# Screening crystals of 5 elements for a target band gap

The search covers 11 crystals of 5 elements and looks for a band gap of 0.816 eV within 0.100 eV. Each candidate is calculated in turn with LDA in GPAW 26.7.0.

Candidates and their known mean atomic mass:

| candidate | structure | mean atomic mass (u) |
|---|---|---|
| Cd2Hg2Te2SeS | Pmm2 | 124.03 |
| MgZnCdHgTe4 | I-4 | 114.14 |
| TaWMoAs2P | Cm | 106.93 |
| AgAuHgSiSe4 | I-4 | 106.17 |
| ZnCdSiGeO6 | R3 | 37.45 |
| Al5GaAsPN4 | P3 | 30.55 |
| CsRbAgBiBr6 | P4mm | 101.47 |
| AlGaIn2As2P2 | Fmm2 | 67.27 |
| SrCaZrTiO6 | P-42c | 36.28 |
| TaWMoAsP2 | Cm | 99.60 |
| CsZnBAs2O8 | P-1 | 37.46 |

Within crystals of 5 elements, candidates with a higher mean atomic mass have mostly shown a smaller band gap in earlier results, which directs the selection. Starting with AgAuHgSiSe4, the result is 0.000 eV. Next, with a lower mean atomic mass: TaWMoAsP2 (99.60 u), giving 0.000 eV. Too low. A candidate with a lower mean atomic mass is next, AlGaIn2As2P2 (67.27 u), which gives 0.740 eV. AlGaIn2As2P2 meets the target with 0.740 eV.